The aim of this series is to determine at which pressure the density of V2AlC (P6_3/mmc) reaches 5.156 g/cm³, within 0.010 g/cm³. Calculations with PBEsol in the unnamed plane-wave code are used to answer this. The runs are restricted to 0, 3, 6, 9 and 12 GPa, and no other settings are available.

The initial run was made at 0 GPa and produced 5.006 g/cm³. It is established that pressure raises the density. Given that the value so far is too low, the next setting to examine is 6 GPa, and its result is 5.160 g/cm³. This value agrees with the target of 5.156 g/cm³ within the tolerance, and the search ends here. Between the runs, an interpolation places the exact value of 5.156 g/cm³ at about 5.84 GPa.